Among 9 crystals of space group P4/mmm, a crystal is sought whose density equals 5.7 g/cm³, within 0.2 g/cm³. Each candidate is calculated in turn with r2SCAN in VASP. Listed below is the mean atomic mass of each candidate, known before the search.

```
candidate   mean atomic mass (u)
Cs2CaV4O12                  36.9
HfCrN2                      64.6
VRh                         76.9
Hf3SnPb2O9                  80.8
GaHgRe2                    160.7
LiCdH2                      30.3
ZrTi2Pb3O9                  63.5
Hg2SeS                     128.1
V3Cr5                       51.6
```

Among crystals of space group P4/mmm, a higher mean atomic mass has mostly gone with a higher density in earlier results. The choice of candidate follows this.

Calculation begins with ZrTi2Pb3O9, which gives 8.2 g/cm³. A lower mean atomic mass is needed after this high result, and Cs2CaV4O12, at 36.9 u, is calculated next, giving 3.5 g/cm³. A straight line through the last two results places the target at a mean atomic mass of about 49.4 u. Of the remaining candidates, V3Cr5 comes closest (51.6 u), and it gives 7.2 g/cm³. The search ended without a match. Based on the results gathered and the rule that guided the search, the wanted crystal was expected to have a mean atomic mass between 36.9 u and 51.6 u, yet none of the untried candidates fell within that range. The closest result was that of V3Cr5, at 7.2 g/cm³.